Among 10 films with (100) faces, we want the one whose work function lies within 0.04 eV of 4.80 eV. We calculate the work function for one candidate at a time with PBEsol, using SIESTA 5.4.2. The table below lists the mean nearest-neighbour distance of each candidate, taken from earlier calculations.

```
candidate      crystal structure    film  mean nearest-neighbour distance (Å)
TiNbO4(100)                 Cmmm   9.9 Å                                1.922
CaIn(100)                 I4/mmm  10.9 Å                                3.187
Hf2In5(100)               P4/mbm  10.2 Å                                2.954
SrCdSi3(100)                I4mm   7.0 Å                                2.652
KNi2Se2(100)              I4/mmm   3.9 Å                                2.462
SrRu2As2(100)             I4/mmm   8.3 Å                                2.569
TiGaSb(100)                 Fdd2   3.9 Å                                2.625
Ni2Cu3(100)                 C2/m  10.8 Å                                2.420
AlCuAg(100)                 I4mm   7.8 Å                                2.571
NiPdGe2(100)              Pmn2_1   5.3 Å                                2.372
```

Earlier results for films with (100) faces show that those with a larger mean nearest-neighbour distance mostly have a smaller work function. We use this to guide the choice of the next candidate. We start with Ni2Cu3(100). It gives 4.61 eV. Since the value is too low, the next choice is NiPdGe2(100), whose mean nearest-neighbour distance of 2.372 Å is smaller. It yields 4.33 eV. NiPdGe2(100) went the wrong way, contrary to the rule of thumb. Clearly the mean nearest-neighbour distance does not decide everything here, and we carry on. To bring the value up toward the target, we try a smaller mean nearest-neighbour distance. TiNbO4(100), at 1.922 Å, gives 4.78 eV. That meets the requirement, and this crystal is the one the search was after. The search took three runs.